Here the aim is to adjust the biaxial strain in the (0001) plane until the volume per atom of WMoSe2S2 (P-6m2) comes within 0.1 Å³ of 18.5 Å³. Each run is a calculation with PBE+D3(BJ) in GPAW. It should be kept in mind that runs are possible at 0, +1, +2 and +3 % and at no other settings.

The first run, at +3 %, gives 19.4 Å³. The value so far is too high. We know that stretching a crystal usually gives it more volume, so the next setting to try is +1 %. It gives 18.8 Å³. A straight line through the last two results reaches the target at about 0.0 %. The nearest available setting is 0 %, which gives 18.5 Å³. With this result the target is met within the tolerance. In total the search required three runs.